Searching among point defects in crystals that contain tungsten for a chosen change in volume per atom

The aim of this search is to find which of 12 point defects in crystals that contain tungsten has a change in volume per atom of -2.141 %, within 0.200 %. The change in volume per atom is calculated with rev-vdW-DF2 in CP2K 2026.2 for one candidate at a time. Earlier calculations provide the distance to the site's neighbours of each candidate, and the table below summarises them.

```
candidate	crystal structure	defect	mean distance to neighbours (Å)
W2TeS3	R3m	8.33% Cl	2.5032
W3MoSi4Ge4	I4mm	25% In	2.8052
NbWTe2S2	P-6m2	12.5% P	2.4751
NbWSe4	P-6m2	Ta-doped, cell of 24 atoms	2.5927
WMoSe3S	P3m1	25% Nb	2.5907
W2TeSe2S	P3m1	25% P	2.4018
W3MoTe8	Pm	6.25% Br	2.8280
TaWS4	P-3m1	12.5% As	2.8054
TaWTe4	P-6m2	Sb-doped, cell of 24 atoms	2.9681
W4SeS7	Pm	7.14% P	2.4288
WS2	R3m	25% V	2.3668
WMoTe4	P-3m1	12.5% P	2.4461
```

Earlier results for point defects in crystals that contain tungsten indicate that a larger distance to the site's neighbours mostly goes together with a larger change in volume per atom. The choice of candidates was based on this.

The first calculation is made for TaWS4 with 12.5% As and gives 0.654 %.

With the result too high, WMoSe3S with 25% Nb is chosen next for its smaller distance to the site's neighbours of 2.5907 Å. It gives 0.655 %.

The result for WMoSe3S with 25% Nb moved away from the target, contrary to the rule of thumb, which shows that the distance to the site's neighbours is not the only factor. The search nevertheless continues. Since the result lies above the target, the next candidate should have a smaller distance to the site's neighbours. This is WS2 with 25% V, with 2.3668 Å, and its calculation gives -2.208 %.

This value meets the target within the tolerance, so this crystal is the one being looked for.